Out of 13 crystals of two elements, which one has a density of states near the Fermi level of 0.867 states/eV per atom, to within 0.040 states/eV per atom? I calculated the candidates one by one with PBE+D3(BJ) in CP2K. For each candidate we already have the volume per atom from earlier calculations:

| candidate | structure | volume per atom (Å³) |
|---|---|---|
| GaS | zinc blende | 24.85 |
| ZnSe | rock salt | 18.68 |
| MgAg | CsCl type | 17.78 |
| LiZn2 | P6/mmm | 14.25 |
| Ba3Si | P6_3/mcm | 55.01 |
| Sn2N | I4_1/amd | 18.78 |
| BaAl4 | I4/mmm | 22.90 |
| Ba3Ge | P6_3/mcm | 56.31 |
| NaSb | rock salt | 29.05 |
| Ba3C | P6_3/mcm | 45.42 |
| LaSn2 | Cmmm | 28.83 |
| AgTe | zinc blende | 30.88 |
| InBi | P4/nmm | 29.89 |

To choose the next candidate, it helps that for crystals of two elements a larger volume per atom has mostly gone with a higher density of states near the Fermi level in earlier results.

1. For the first calculation I took ZnSe. The result is 0.275 states/eV per atom.
2. That falls short, so the next candidate is Ba3C, with a larger volume per atom of 45.42 Å³. Its result is 0.857 states/eV per atom.

With this result the crystal counts as a match for 0.867 states/eV per atom, and no further candidates need to be checked.